I wanted to find which of 11 crystals that contain carbon has a Young's modulus of 109 GPa, within 20 GPa, calculating the Young's modulus for one candidate at a time with PBEsol in the unnamed code. From earlier calculations I already have the formation energy for every candidate, as shown in the following table.

```
candidate,structure,formation energy (eV/atom)
TiIn3C3,P6_3/mmc,0.76
NbSiC2,R3m,0.13
ScIn3C3,P6_3/mmc,0.52
ScTl3C3,P6_3/mmc,1.03
TaNb2CN2,Amm2,-1.00
Zr3CN2,P-3m1,-1.63
Nb2VCN2,Amm2,-0.94
TaNb3CN3,P3m1,-0.64
ZrTi2C,Cmmm,-0.46
TiVC,P4/nmm,-0.60
ScGa3C3,P6_3/mmc,0.05
```

To choose among the candidates, I rely on earlier results for crystals that contain carbon, which show that those with a higher formation energy mostly have a lower Young's modulus.

Starting candidate: Zr3CN2, result 416 GPa. To bring the value down, I picked ScGa3C3, with a higher formation energy (0.05 eV/atom), and got 303 GPa. Since the value exceeds the target, I took ScTl3C3, whose formation energy is higher at 1.03 eV/atom. The result was 113 GPa. That matches the target of 109 GPa within the tolerance, so this is the crystal I was after.